Using GPAW with HSE06@PBE, we locate the strain along [0001] under uniaxial stress at which AlGa3O6 (R3) reaches a band gap of 4.98 eV to within 0.01 eV. A preceding relaxation with PBEsol provides the crystal structures used here. The available settings are limited to -0.75, 0, +0.75 and +1.5 %.

Our starting point is 0 %, with a result of 5.07 eV. The value exceeds the target. To find the direction, we run a second calculation at -0.75 %, which gives 5.09 eV. The value moves away from the target. We therefore turn to +1.5 %, on the opposite side, and obtain 4.99 eV. This lies within the tolerance of the target, and the search ends here.